The aim is to determine the share of Ni replaced by Pd for which FeNi2Pt (Cmmm) attains a lattice parameter c of 2.669 Å, within a tolerance of 0.001 Å. The calculations are carried out in UPET with PET-OMat-S. Calculations are available only at the following settings: 0, 6.25, 12.5 and 25 %.

Starting at 0 %, the value obtained is 2.656 Å. At the extreme setting used first, the value was too low. This leaves only the settings on one side to be tried. The run at 6.25 % gives 2.662 Å.

The straight line defined by the last two runs meets the target at approximately 13.5 %. The next run is therefore made at 12.5 %, the nearest available setting, giving 2.669 Å. The result is within the tolerance, so no further run is needed. In total, three runs were made.

A complete list of the runs, arranged in the order in which they were made, is given in the table below.

| share replaced (%) | c (Å) |
|---|---|
| 0 | 2.656 |
| 6.25 | 2.662 |
| 12.5 | 2.669 |